Goal: find among 10 crystals with the wurtzite structure one with a minimum optical phonon frequency of 33.5 cm⁻¹ within 8.0 cm⁻¹. Candidates are calculated one after another using PBEsol in GPAW. Known mean nearest-neighbour distances from earlier calculations, listed by candidate:

| candidate | mean nearest-neighbour distance (Å) |
|---|---|
| BN | 1.5586 |
| HgSe | 2.6610 |
| NiSe | 2.2745 |
| ZnTe | 2.6202 |
| BP | 1.9535 |
| CdSe | 2.6291 |
| GaAs | 2.4607 |
| AgI | 2.8009 |
| SnC | 2.1729 |
| ZnO | 1.9699 |

The search relies on earlier results for crystals with the wurtzite structure. In these, the minimum optical phonon frequency is mostly lower where the mean nearest-neighbour distance is larger.

1. The search starts with BP, which gives 209.5 cm⁻¹.
2. Too high. So the next pick has a larger mean nearest-neighbour distance. GaAs, with 2.4607 Å, gives 52.9 cm⁻¹.
3. A straight line through the last two results puts the target at a mean nearest-neighbour distance of about 2.5235 Å. ZnTe comes nearest among those left, at 2.6202 Å. It gives 40.3 cm⁻¹.

This crystal fits. The search is complete after three runs.